Which of 13 crystals that contain caesium has a band gap of 2.29 eV, within 0.20 eV? We calculate the band gap one candidate at a time with HSE06 in PySCF 2.15.1. Before these calculations, r2SCAN relaxes the crystal structures. For each candidate, the mean atomic mass is already known:

```
candidate	structure	mean atomic mass (u)
CsCaBr3	cubic perovskite	82.5
CsGeBr3	cubic perovskite	89.1
CsLi3S2	P-3m1	36.3
CsAu3S2	P-3m1	131.3
Cs3Sb	Fm-3m	130.1
CsBrO3	R3m	52.2
CsClO3	R3m	43.3
CsHgBr3	cubic perovskite	114.6
CsKSn2P2	P3m1	78.6
Cs3Bi	Fm-3m	151.9
Cs3As	Fm-3m	118.4
CsCu3S2	P-3m1	64.6
CsSnP	P6_3mc	94.2
```

To choose candidates, we use a trend from earlier results: among crystals that contain caesium, a higher mean atomic mass mostly comes with a smaller band gap.

The search begins with CsGeBr3 and obtains 1.33 eV. That is too low, so we take a crystal with a lower mean atomic mass: CsCu3S2, with 64.6 u. It gives 2.23 eV. This meets the target 2.29 eV, so this crystal is the one we look for. The search ends after two runs.